Among 11 sulfur-doped crystals, which reaches a substitution energy of 2.71 eV to within 0.10 eV? MACE calculations with MACE-MPA-0, one candidate at a time, will tell. Table: distance to the site's neighbours of each candidate, from earlier calculations.

| candidate | crystal structure | defect | mean distance to neighbours (Å) |
|---|---|---|---|
| La2SeO2 | P-3m1 | S-doped, cell of 30 atoms | 3.094 |
| SrSiO3 | C2/c | S-doped, cell of 30 atoms | 2.044 |
| AlGa3PN3 | P3m1 | S-doped, cell of 32 atoms | 2.300 |
| TiN | rock salt | S-doped, cell of 32 atoms | 2.298 |
| B2PN | Cm | S-doped, cell of 24 atoms | 1.916 |
| AlH6ClO4 | C2/c | S-doped, cell of 48 atoms | 2.181 |
| Mg2Zn3O5 | R3m | S-doped, cell of 30 atoms | 2.308 |
| Sc8P3I3 | C2/m | S-doped, cell of 28 atoms | 2.515 |
| Sr2BBrN2 | R-3m | S-doped, cell of 24 atoms | 3.136 |
| Nb2CN | Imm2 | S-doped, cell of 32 atoms | 2.400 |
| ZrNiP2 | P4/nmm | S-doped, cell of 32 atoms | 2.697 |

The distance to the site's neighbours serves as a guide here, since earlier results for sulfur-doped crystals show that a larger distance to the site's neighbours mostly comes with a lower substitution energy.

First run: S-doped AlGa3PN3, giving 1.26 eV. Since that is too low, S-doped SrSiO3, with a smaller distance to the site's neighbours of 2.044 Å, is next. Result: 3.46 eV. From the last two results, a linear estimate puts the target near a distance to the site's neighbours of 2.131 Å. The next candidate is therefore S-doped AlH6ClO4, with 2.181 Å. It gives 2.68 eV. This is the crystal that was looked for. Total: three runs.